## Searching among crystals that contain carbon for a given shear modulus

With MACE-MPA-0 in MACE, the shear modulus of 14 crystals that contain carbon is calculated in turn to find one within 6.00 GPa of 121.03 GPa.

The formation energy of the candidates, taken from earlier calculations, is listed below.

\begin{tabular}{lrr}
\hline
candidate & structure & formation energy (eV/atom) \\
\hline
Hf2TiCN2 & I4mm & -1.56 \\
Ta2VMoC2 & P3m1 & -0.46 \\
HfVC & Pnma & -0.47 \\
Mo2Si3C5 & P3m1 & 0.07 \\
Nb3C2 & Pnma & -0.36 \\
Mn2FeC6N6 & P-31m & 0.10 \\
HfTiCN & P4mm & -1.37 \\
Zr5TiV2C4N4 & P2/m & -1.17 \\
Si9C5 & R3m & 0.07 \\
ZrTa3C4 & P2\_1/m & -0.74 \\
V2GeSnC2 & P3m1 & 0.33 \\
HfTiC2 & P4/nmm & -0.89 \\
HfNbWC3 & P3m1 & -0.51 \\
Nb3Ga2Fe3C2 & P-4m2 & -0.14 \\
\hline
\end{tabular}

In earlier results for crystals that contain carbon, formation energy and shear modulus mostly move in opposite directions, a higher formation energy coming with lower values of shear modulus. The next candidate is chosen accordingly. For Nb3Ga2Fe3C2, the first candidate, the shear modulus is 70.86 GPa. That is too low, so a crystal with a lower formation energy comes next: HfNbWC3, with −0.51 eV/atom. It gives 171.56 GPa. By a straight line through the last two points, the target lies at a formation energy near −0.32 eV/atom. The closest candidate left, Nb3C2 at −0.36 eV/atom, yields 93.49 GPa. A straight line through the last two results puts the target at a formation energy of about −0.41 eV/atom. Of the crystals left, Ta2VMoC2 comes nearest (−0.46 eV/atom), and it gives 117.42 GPa. Being close enough to 121.03 GPa, this crystal ends the search.